This search looked for an electron affinity of 3.373 eV, within 0.050 eV, among 8 films with (11-20) faces. The electron affinity was computed candidate by candidate with optB88-vdW in CP2K. All structures were taken from prior relaxations with PBE.

Earlier calculations had already given the band gap for every candidate. These values are shown in the table.

| candidate | crystal structure | film | band gap (eV) |
|---|---|---|---|
| Al3Ga2SbAs4(11-20) | R3m | 6.2 Å | 0.31 |
| Cd2TeSe(11-20) | P3m1 | 9.1 Å | 1.44 |
| TiSiC2(11-20) | P6_3mc | 8.0 Å | 0.92 |
| Ga2PN(11-20) | P3m1 | 7.1 Å | 0.97 |
| NaYS2(11-20) | R-3m | 6.0 Å | 1.65 |
| Al4GaSbAs4(11-20) | R3m | 4.1 Å | 1.83 |
| AlGaB2N4(11-20) | P3m1 | 5.8 Å | 2.01 |
| Ge4SnC(11-20) | P3m1 | 7.8 Å | 0.17 |

Earlier data on films with (11-20) faces linked a larger band gap with a smaller electron affinity in most cases. This relation, limited to films with (11-20) faces, directed the search. For Al4GaSbAs4(11-20), the first candidate, the result was 3.655 eV. Since the value exceeded the target, AlGaB2N4(11-20) was chosen for its larger band gap of 2.01 eV. Its result was 3.373 eV. With this result inside the tolerance, the crystal was identified and no further candidates were examined. The search used two runs.